**Screening crystals of space group R3m that contain selenium for a chosen formation energy**

The question is which of 16 crystals of space group R3m that contain selenium has a formation energy of -0.4806 eV/atom, within 0.0400 eV/atom. The formation energy is calculated for one candidate at a time with PBEsol in VASP 6.6.1. For all candidates the mean atomic mass is known in advance, as shown in the following table.

```
candidate,mean atomic mass (u)
Hg5Te2Se3,149.51
Mg4TeSeS2,45.99
Cd3HgTe3Se,124.95
Cd3HgSe4,106.71
Tl8Te2SeC4S,128.08
Cd5Te3Se2,110.28
InCuSe2,84.08
Be4CdSe2S3,40.26
Cd5TeSe2S2,91.17
MgZn3Se4,67.04
SrZnTeSe,89.89
Zn3Cd3HgSe7,91.91
Zn4TeSe3,78.25
EuPbTeSe,141.43
InAgSeS,83.43
Zn3Cd3SnSe7,86.06
```

The choice of candidates is guided by earlier results for crystals of space group R3m that contain selenium, in which a higher mean atomic mass has mostly gone together with a higher formation energy. The search begins with Cd5TeSe2S2, for which the formation energy is -0.5223 eV/atom. Being too low, this calls for a candidate with a mean atomic mass that is higher. Zn3Cd3HgSe7, at 91.91 u, gives -0.5260 eV/atom. This is a step away from the target for Zn3Cd3HgSe7, which the rule of thumb did not predict, so the mean atomic mass is not the whole story. The search continues with the remaining candidates. As the result lies below the target, the search continues with Cd3HgSe4, where the mean atomic mass is higher at 106.71 u, and obtains -0.4681 eV/atom. This crystal fits the requirement, so no further candidates need to be checked.